**Searching crystals that contain gallium for a wanted formation energy**

Using r2SCAN in VASP, we calculate the formation energy of 15 crystals that contain gallium one at a time until one comes to -0.270 eV/atom, within 0.060 eV/atom.

The mean atomic mass of each candidate is already known and is listed below.

| candidate | structure | mean atomic mass (u) |
|---|---|---|
| Ga4In4As3P5 | Amm2 | 69.9 |
| GaInO3 | R32 | 46.5 |
| GaCu2BiO4 | P-3m1 | 58.7 |
| Ca3Ga | Fm-3m | 47.5 |
| Al2GaIn4B3Sb10 | C2 | 91.6 |
| GaAgSeS | I2_12_12_1 | 72.2 |
| Ga6Sb4AsP | Cm | 84.3 |
| Al2GaInN4 | Cm | 36.8 |
| TiVGa5 | Pmc2_1 | 63.9 |
| Ga5SbAs2P2 | R3m | 68.2 |
| Al2Ga2SbN3 | Cm | 44.6 |
| Ga3InSb2P2 | R3m | 78.7 |
| Zr3Ga | Cu3Au type | 85.8 |
| Al5GaN6 | P31m | 24.1 |
| Al3Ga2InAs6 | P1 | 65.4 |

For crystals that contain gallium, earlier results suggest that the formation energy is mostly higher where the mean atomic mass is higher. We let this guide the search.

The first candidate is TiVGa5, and its formation energy comes out as -0.341 eV/atom.

That is too low, so next comes a crystal with a higher mean atomic mass: Al3Ga2InAs6, whose mean atomic mass is 65.4 u. It gives -0.525 eV/atom.

With Al3Ga2InAs6, the result went away from the target, contrary to the rule of thumb. Clearly the mean atomic mass is not the whole story, but we continue. To bring the result up, we choose GaAgSeS, whose mean atomic mass is higher at 72.2 u. The calculation gives -0.585 eV/atom.

The rule of thumb fails for GaAgSeS, whose result lies further from the target. So the mean atomic mass is not all that counts. We continue. To bring the result up, we choose Ga6Sb4AsP, whose mean atomic mass is higher at 84.3 u. The calculation gives -0.287 eV/atom.

So Ga6Sb4AsP is the crystal we were looking for, with -0.287 eV/atom, found after four runs.